This search goes through 11 crystals that contain magnesium until one reaches a shear modulus of 19.4 GPa within 2.0 GPa. Calculations use MACE-MPA-0 in MACE, one candidate at a time.

The volume per atom of each candidate is known from earlier calculations:

| candidate | structure | volume per atom (Å³) |
|---|---|---|
| LaMgPO | R-3m | 19.6 |
| MgTeO4 | Cmcm | 13.8 |
| MgCdTe2 | I-42d | 35.7 |
| Mg2Sb3AsO12 | Cmm2 | 11.1 |
| Mg2CdCu3O6 | Cm | 12.6 |
| Mg3CdSn2O8 | Imm2 | 12.6 |
| MgSc2Al2CdO8 | Pm | 11.6 |
| MgZn4S5 | Imm2 | 20.8 |
| Mg4As2Te | P4/mmm | 25.3 |
| MgAlGa3CdO8 | R3m | 11.1 |
| Mg2SiSnN4 | P2_1 | 12.5 |

Among crystals that contain magnesium, a larger volume per atom has mostly gone with a lower shear modulus in earlier results. The search uses this to pick candidates.

We start with Mg3CdSn2O8. Its shear modulus comes out as 55.4 GPa. That is too high, so a crystal with a larger volume per atom comes next: Mg4As2Te, with a volume per atom of 25.3 Å³. It gives 18.9 GPa. This crystal matches the target of 19.4 GPa, and the search ends after two runs.